Target: an ionisation energy of 4.823 eV, within 0.030 eV. Candidates: 9 films that contain indium. Each is calculated in turn with PBEsol, using the unnamed plane-wave code.

Earlier calculations give the band gap of each candidate:

\begin{tabular}{lrrr}
\hline
candidate & crystal structure & film & band gap (eV) \\
\hline
AlIn2Sb2As(100) & Imm2 & 8.8 Å & 0.80 \\
Sc5Al5In10P4N16(010) & – & 8 Å, P at the surface & 1.19 \\
NaInI2(010) & – & 12 Å, Na at the surface & 1.36 \\
In5As3N2(11-20) & R3m & 4.0 Å & 1.40 \\
InCuO2(11-20) & R-3m & 8.3 Å & 0.30 \\
Mg2InCuS4(100) & I-42m & 11.2 Å & 1.16 \\
ZnInAsSe(11-20) & R3m & 12.5 Å & 1.00 \\
Al2InAs2P(100) & I-4m2 & 4.1 Å & 1.54 \\
Ga3In2Sb5(11-20) & R3m & 4.4 Å & 0.99 \\
\hline
\end{tabular}

In earlier results for films that contain indium, band gaps and ionisation energies mostly rise together. A larger band gap thus suggests a higher ionisation energy.

First candidate: Sc5Al5In10P4N16(010), with 5.602 eV.

To lower the result, the next crystal has a smaller band gap: InCuO2(11-20), 0.30 eV, giving 4.592 eV.

To raise the result, the next crystal has a larger band gap: Ga3In2Sb5(11-20), 0.99 eV, giving 4.841 eV.

This matches the target of 4.823 eV, so this crystal is the one sought. The search ends after three runs.